Among 11 crystals of three elements, a crystal with a volume per atom of 9.32 Å³ ± 0.40 Å³ is sought. Candidates are calculated one after another using VASP 6.6.1 at the AM05+U level.

The candidates and their previously known mean atomic masses are as follows.

```
candidate                  mean atomic mass (u)
Sc3InN (Pm-3m)                             52.7
ScNiSb (half-Heusler)                      75.1
SrTiO3 (cubic perovskite)                  36.7
SrTiO3 (I4/mcm)                            36.7
GdYN2 (P-6m2)                              68.5
NiHgF3 (cubic perovskite)                  63.3
BeHgF3 (cubic perovskite)                  53.3
NaCoO2 (R-3m)                              28.5
Y3InN (Pm-3m)                              79.1
LuNiSb (half-Heusler)                     118.5
YNiSb (half-Heusler)                       89.8
```

For crystals of three elements, earlier results indicate that the volume per atom is mostly larger where the mean atomic mass is higher. The candidates are chosen on this basis.

The search begins with ScNiSb, giving 17.82 Å³. Since the value was above the target, NaCoO2 was tried next, with a lower mean atomic mass of 28.5 u. The result was 9.27 Å³. This crystal reproduces 9.32 Å³ within the tolerance and is therefore the one that was looked for.